To find which of 15 crystals that contain lead reaches an effective electron mass of 0.831 mₑ, to within 0.070 mₑ, the candidates go through WC calculations in GPAW one at a time. The atomic positions and cell shapes were taken from PBEsol relaxations done beforehand.

Earlier calculations give the minimum direct gap of each candidate, as listed below.

| candidate | structure | minimum direct gap (eV) |
|---|---|---|
| CdSnPbCl6 | P312 | 1.72 |
| VPb2BiO6 | Amm2 | 1.23 |
| Si2SnPbO8 | Imm2 | 1.04 |
| CaHf2PbO6 | P4/mmm | 3.39 |
| VPb2AsO6 | Amm2 | 1.43 |
| ZnSnPbCl6 | P312 | 1.56 |
| Pb3TeSeS | P3m1 | 0.39 |
| Pb4Te2SeS | Cm | 0.91 |
| HfSiGePbO8 | Imm2 | 0.77 |
| Zn2Pb2SeS3 | P3m1 | 1.44 |
| CaSnPbCl6 | P312 | 2.87 |
| LaTa3Pb3O12 | R3m | 2.91 |
| TiSnPb2O6 | P4mm | 2.06 |
| ZnPb2Se3 | P3m1 | 1.24 |
| Li4Ti2SiPbO10 | P-4m2 | 2.00 |

Within crystals that contain lead, earlier results link a larger minimum direct gap to a larger effective electron mass in most cases. That link steers the choice. We begin with ZnPb2Se3. Its effective electron mass comes out as 0.427 mₑ. The value is below the target, so the next choice is CdSnPbCl6, with a larger minimum direct gap of 1.72 eV, and it gives 0.366 mₑ. The value for CdSnPbCl6 moves the wrong way, showing that more than minimum direct gap matters. The search carries on. Since the result is too low, the search turns to TiSnPb2O6, whose minimum direct gap is larger at 2.06 eV. Its result is 0.775 mₑ. That matches the target of 0.831 mₑ within the tolerance, so the search ends with this crystal.